The aim here is to find which of 8 crystals of space group P-6m2 that contain arsenic has a lattice parameter a of 4.253 Å within 0.020 Å, calculating the lattice parameter a with SCAN in GPAW for one candidate at a time. Each candidate's mean atomic mass, available before the search, appears in the table below.

```
candidate  mean atomic mass (u)
KSr2AsI2                  90.51
CaCdAsI                   88.58
SrLiAs                    56.49
CaCdAsCl                  65.72
CaLiAs                    40.65
K2Be2BiAs                 63.35
BaLiAs                    73.06
K2Be2SbAs                 48.82
```

Earlier results for crystals of space group P-6m2 that contain arsenic show that those with a higher mean atomic mass mostly have a larger lattice parameter a, and this guided the choice of candidates.

Starting with CaCdAsCl, the calculation yields 4.659 Å. The value is too high, which points to a crystal with a lower mean atomic mass, and CaLiAs, whose mean atomic mass is 40.65 u, yields 4.263 Å. That matches 4.253 Å within the tolerance, so this crystal is the one being looked for.